Suppose we want the density of ScSe (rock salt) to be 4.852 g/cm³, give or take 0.040 g/cm³. What share of Se replaced by N is needed? Calculations with PBEsol, using VASP, will tell us. Each calculation has to use one of the settings listed here: 0, 25, 50, 75 and 100 %.

The first run, at 0 %, gives 5.224 g/cm³. Our first run sat at one end of the range of settings, and the value it gave was too high. The only way forward is towards the other end, so we try 25 % next and obtain 5.048 g/cm³.

Using a linear estimate based on the last two runs, the target should lie at about 53 %. We try 50 %, the nearest available setting, which gives 4.864 g/cm³. That falls within the tolerance, and the search is complete.